At which thickness of a film with (110) faces does Mo (bcc) reach a density of states near the Fermi level of 0.835 states/eV per atom, within 0.003 states/eV per atom? This is determined by calculations with PBEsol in GPAW. Structure relaxation was carried out with PBE prior to the calculations reported here. The permitted settings are 6.7, 8.9, 11.2 and 13.4 Å. No other values can be requested.

Starting value: 0.972 states/eV per atom at 8.9 Å. Since the result exceeds the target and one run cannot show the trend, 11.2 Å is tried next. Result: 0.837 states/eV per atom. This value meets the target within the tolerance, and the search is finished after two runs.